## Search for the biaxial strain in the (001) plane at which Ba2ZrSi2O8 (P4bm) reaches a target strain normal to the plane

The strain normal to the plane of Ba2ZrSi2O8 (P4bm) is to reach 3.8 %, within 0.4 %, by choice of the biaxial strain in the (001) plane. Runs use PET-MAD-S 1.6 in UPET. The settings open to calculation are -3, -1.5, +1.5 and +3 %, and no others.

Starting at -1.5 % gives 1.9 %. The current value is too low. It is known that a crystal that is stretched in a plane usually gets thinner across it. The next setting is therefore -3 %, giving 3.8 %. This is within the tolerance. The search is complete after two runs.